Search over biaxial strain in the (0001) plane for a set density in MgZnCdO3 (P3m1)

This brief seeks the biaxial strain in the (0001) plane that brings the density of MgZnCdO3 (P3m1) to 6.47 g/cm³ within 0.01 g/cm³, using PET-OMat-S in UPET. The choice of setting is confined to -3, -2, -1 and 0 %.

At 0 %, the first result is 6.22 g/cm³. The value so far is too low. Since stretching a crystal usually lowers its density, the next setting is -1 %, which gives 6.30 g/cm³. From the last two runs, a linear estimate places the target at roughly -3.1 %. The run at -3 %, the nearest setting, yields 6.47 g/cm³. This meets the target: 6.47 g/cm³ at -3 %, after three runs.